# Determination of the pressure that gives Co2Ni2RuSi10 (R3m) a prescribed volume per atom

The question considered here is at which pressure the volume per atom of Co2Ni2RuSi10 (R3m) reaches 12.4 Å³, to within 0.1 Å³. It is answered by calculations with MS-B86bl in VASP 6.6.1. Only the settings 0, 3, 6 and 12 GPa are accessible to calculation.

The first run, at 0 GPa, gives 13.2 Å³. The value obtained so far is too high. Since pressure lowers the volume per atom, the next run is made at 6 GPa, which gives 12.8 Å³. A straight line through the last two runs reaches the target at about 12.0 GPa. The nearest available setting is 12 GPa, which gives 12.4 Å³. This value lies within the tolerance, so no further runs are needed.